Here we search for one setting. What strain along [0001] under uniaxial stress brings the transverse strain of ZnS (R3m) to −0.13 %? We accept any result within 0.03 %. The runs use VASP with PBEsol. The available settings are -1, -0.5, +0.5 and +1 %. No values in between can be computed here.

We start at −0.5 %. The result is 0.12 %.

So far the value is too high. Since a crystal that is stretched in one direction usually shrinks across it, the search moves to +1 %. That run gives −0.24 %.

Fit a straight line to the last two points. The target falls at roughly +0.54 %. So we run at +0.5 %, the nearest setting. We get −0.12 %.

That meets the tolerance. No further runs are needed.